### Which of the crystals of four elements has the wanted mean nearest-neighbour distance

Among 11 crystals of four elements, we looked for one with a mean nearest-neighbour distance of 2.540 Å, within 0.020 Å. The mean nearest-neighbour distance was calculated with PBEsol in GPAW 26.7.0, candidate by candidate.

We already had the mean atomic mass of all candidates. Here it is.

| candidate | structure | mean atomic mass (u) |
|---|---|---|
| Al2Cu2Au3Sn2 | P3m1 | 112.2 |
| Ba2NiWS6 | Fm-3m | 71.0 |
| Ba2LaTaO6 | R-3 | 69.1 |
| RbKCa2F6 | Fm-3m | 31.9 |
| Ga2BSb2As | P3m1 | 78.1 |
| Ga4GeSb2Te | Fmm2 | 90.3 |
| W3MoSi7Ge | Pm | 76.4 |
| TiCo6AgC2 | P4/mmm | 53.3 |
| LiIn3P2Te2 | P-4m2 | 83.6 |
| CdSnTeSe | Cm | 109.4 |
| CaAlPO | P6_3mc | 28.5 |

We relied on a trend seen in crystals of four elements. Where the mean atomic mass was higher, the mean nearest-neighbour distance was mostly larger too. The next candidate was picked on that basis.

1. A first calculation on CdSnTeSe gave a mean nearest-neighbour distance of 2.881 Å.
2. Too high. The next candidate needed a lower mean atomic mass. W3MoSi7Ge had 76.4 u and gave 2.591 Å.
3. From the last two results, a straight line pointed to a mean atomic mass near 70.6 u. We took Ba2NiWS6, whose mean atomic mass was 71.0 u. It gave 2.528 Å.

The target was met by Ba2NiWS6, at 2.528 Å. That took three runs in all.